We want a crystal with a minimum direct gap of 2.10 eV, to within 0.09 eV, from a list of 14 crystals that contain arsenic. The calculations, with PBE0@PBE in GPAW, go one candidate at a time. The atomic positions and cell shapes come from an earlier relaxation with r2SCAN, a different method from the one used for the values themselves. Each candidate comes with a known mean atomic mass, as listed here.

| candidate | structure | mean atomic mass (u) |
|---|---|---|
| In6AsP5 | C222 | 77 |
| AgAsO3 | R3m | 46 |
| Al4SbAs2P | P3m1 | 51 |
| B2SbAs | R3m | 55 |
| As3N5 | Imm2 | 37 |
| RbAsF6 | R-3 | 34 |
| AlAs | zinc blende | 51 |
| BeGeAs2 | I-42d | 58 |
| Na3Ag3As2 | R-3m | 68 |
| AlGa2InAs4 | Pm | 73 |
| CsHgAs3O6 | R3 | 59 |
| Al3SbAsP | P3m1 | 51 |
| CaAs2C | R-3m | 50 |
| Ga3AlAs4 | P3m1 | 67 |

Previous results for crystals that contain arsenic point to a pattern. Those with a higher mean atomic mass tend to have a smaller minimum direct gap, and this pattern steers the search.

First in line is CsHgAs3O6, with a result of 3.80 eV.

Too high, so we move to a higher mean atomic mass. The choice is Na3Ag3As2, whose mean atomic mass is 68 u, and its result is 1.68 eV.

A straight line through the last two results puts the target at a mean atomic mass of about 66 u. Of the candidates left, Ga3AlAs4 comes nearest (67 u), and it gives 2.09 eV.

This result is within the tolerance, and so this crystal is the answer to the search.